Among 14 crystals that contain calcium, we seek one whose formation energy is −3.11 eV/atom, to within 0.09 eV/atom. Each candidate is calculated in turn with PBE, using GPAW.

We begin from the values of volume per atom found in earlier calculations, which are given for each candidate in the table.

\begin{tabular}{lrr}
\hline
candidate & structure & volume per atom (Å³) \\
\hline
Ca3SiSe & P3m1 & 29.17 \\
CaTiSeO2 & P4/mmm & 16.17 \\
BaCaTa2O6 & I-42m & 13.52 \\
BaCaTi2O6 & P4mm & 12.86 \\
CaZrNi6Si4 & P6/mmm & 13.66 \\
CaLiAlAg & F-43m & 20.28 \\
CaSnO2 & R3m & 17.45 \\
Ca2TeSe & R-3m & 29.50 \\
CaMgTi2P4 & P4/mmm & 18.05 \\
SrCaCu2Se4 & P4/mmm & 24.42 \\
Ca3Se2S & P-6m2 & 25.68 \\
Ca4Cd4As3PCl4 & P-6m2 & 28.85 \\
BaCaYSbO6 & F-43m & 14.78 \\
CaWO4 & I4\_1/a & 13.51 \\
\hline
\end{tabular}

Since earlier results for crystals that contain calcium show that a larger volume per atom mostly accompanies a higher formation energy, we let the volume per atom guide the choice.

Starting with CaLiAlAg, we obtain −0.17 eV/atom.

The value lies above the target, which points to a crystal with a smaller volume per atom. For CaWO4, with 13.51 Å³, the result is −2.65 eV/atom.

As the result is too high, we proceed to BaCaTi2O6, whose volume per atom of 12.86 Å³ is smaller. The calculation gives −3.06 eV/atom.

The result matches the target of −3.11 eV/atom within the tolerance, so this is the crystal we were looking for.